Strain along [001] under uniaxial stress and the uniaxial stress of GaP (zinc blende)

The aim was to find the strain along [001] under uniaxial stress at which the uniaxial stress of GaP (zinc blende) reached −0.98 GPa, within 0.20 GPa. Each run was an r2SCAN+D3(BJ)-ATM calculation in the unnamed plane-wave code. Runs were possible only at -1.6, -0.8, +0.8 and +1.6 %.

The first calculation was done at +0.8 % and gave 0.87 GPa. The last value was too high. The next setting, −1.6 %, was taken from the side indicated by the fact that more stretching needs more tensile stress, and the run gave −1.67 GPa.

A linear estimate from the last two runs put the target at about −0.95 %, so the next run was at −0.8 %, the closest setting available. It gave −0.84 GPa. Since this lay within the tolerance, the search was complete.

The table below gives the full list of runs described above, ordered as they were made.

| strain (%) | uniaxial stress (GPa) |
|---|---|
| 0.8 | 0.87 |
| −1.6 | −1.67 |
| −0.8 | −0.84 |